This section determines the biaxial strain in the (0001) plane at which Ta4AlC3 (P6_3/mmc) has a mean nearest-neighbour distance of 2.2826 Å, within 0.0005 Å, using CHGNet 0.3.0 in the chgnet package. Runs are restricted to -2.4, -1.2, 0, +1.2 and +2.4 %, and no intermediate settings can be computed.

The search begins at 0 %, which gives 2.2764 Å.

Because stretching a crystal usually moves its atoms apart, a value that is too low calls for a move toward +2.4 %. The run there gives 2.2828 Å.

The target of 2.2826 Å is met within the tolerance, and no further runs are needed.